We search 13 crystals of space group P3m1 for an elastic constant C44 of 199 GPa, within 7 GPa, calculating one candidate after another with PET-OMAD-S in UPET. We already have the mean nearest-neighbour distance for all candidates from earlier calculations. Here they are.

| candidate | mean nearest-neighbour distance (Å) |
|---|---|
| Ga2InAs3 | 2.481 |
| Be5CdSe6 | 2.250 |
| GaAlP2 | 2.359 |
| AlInB2N4 | 1.689 |
| HfV2CN2 | 2.094 |
| Mg2Zn2TeS3 | 2.420 |
| Zr5HfCN5 | 2.273 |
| AlIn5Sb4As2 | 2.694 |
| Ta4NbWC6 | 2.205 |
| ZrVWC3 | 2.155 |
| CuAgPdSb | 2.648 |
| MgZn2SeS2 | 2.374 |
| AlGaBP3 | 2.160 |

For crystals of space group P3m1, earlier results point to a pattern: when the mean nearest-neighbour distance is larger, the elastic constant C44 is mostly lower. We choose candidates with that in mind.

For Zr5HfCN5, the first candidate, the elastic constant C44 is 175 GPa. Below the target, so a smaller mean nearest-neighbour distance is next: Ta4NbWC6 with 2.205 Å. Result: 199 GPa. The search stops with this crystal, since it is the one we were looking for.